I look among 11 crystals that contain molybdenum for one with a minimum optical phonon frequency of 464.9 cm⁻¹, within 8.0 cm⁻¹. Each candidate is calculated separately with optB88-vdW in VASP. The mean atomic mass is known for all candidates. The table below shows it.

```json
[
  {"candidate": "TiNbMo2", "structure": "Heusler", "mean atomic mass (u)": 83},
  {"candidate": "NiMo", "structure": "Pmma", "mean atomic mass (u)": 77},
  {"candidate": "MoTe2", "structure": "R3m", "mean atomic mass (u)": 117},
  {"candidate": "TaW2Mo", "structure": "Heusler", "mean atomic mass (u)": 161},
  {"candidate": "MoPb2", "structure": "P6_222", "mean atomic mass (u)": 170},
  {"candidate": "MoS2", "structure": "R3m", "mean atomic mass (u)": 53},
  {"candidate": "NbMo2", "structure": "I4/mmm", "mean atomic mass (u)": 95},
  {"candidate": "AlRu2Mo", "structure": "Heusler", "mean atomic mass (u)": 81},
  {"candidate": "MoO2", "structure": "R3m", "mean atomic mass (u)": 43},
  {"candidate": "InMo3", "structure": "P4/mmm", "mean atomic mass (u)": 101},
  {"candidate": "TiMo", "structure": "Cmmm", "mean atomic mass (u)": 72}
]
```

For crystals that contain molybdenum, a higher mean atomic mass has mostly gone with a lower minimum optical phonon frequency in earlier results, and this guides my choice.

I begin the search with NbMo2 and obtain 183.4 cm⁻¹. The result is below the target. I therefore choose MoO2, with a lower mean atomic mass of 43 u, and get 461.7 cm⁻¹. So this crystal is the one I wanted, and I stop here.